**Finding the share of N replaced by C at which TaW2MoN4 (Amm2) reached a chosen lattice parameter c**

For TaW2MoN4 (Amm2), we looked for the share of N replaced by C at which the lattice parameter c was 10.064 Å, give or take 0.008 Å. We ran r2SCAN in VASP at one setting after another. We could only run calculations at 0, 8.33, 12.5 and 25 %, so we limited the search to these settings.

We started at 0 % and got 9.995 Å. We had started at one end of the range, and the result there was already too low. Because no setting lay further out on that side, the search could only continue in the other direction. The next run used 8.33 % and returned 10.021 Å.

We drew a straight line through the last two results. It crossed the target at about 22.1 %, so we ran the nearest available setting, 25 %, and got 10.079 Å. With the target between the results at 8.33 % and 25 %, we chose 12.5 % as the next setting. It gave 10.038 Å. Neither 12.5 % nor 25 % gave a result within the tolerance, although the target of 10.064 Å fell between them, and no setting lay between these two. The best we could do was 25 %, at 10.079 Å. Drawing a straight line between the two results, we estimated that the target would be reached at about 20.4 %.